For W2SeO9 (P4/mmm), the pressure is sought that brings the density to 5.972 g/cm³, within 0.009 g/cm³, using MACE-MPA-0 calculations in MACE. No setting other than 0, 1.5, 3 and 4.5 GPa can be run.

The search starts at 1.5 GPa, which gives 5.913 g/cm³. So far the result is too low. Because pressure raises the density, the search moves to 4.5 GPa. The result there is 6.031 g/cm³. By a linear estimate the target lies at about 3.0 GPa. The run at 3 GPa, the nearest setting, gives 5.973 g/cm³. The result lies close enough to 5.972 g/cm³, within the tolerance, and the search is complete.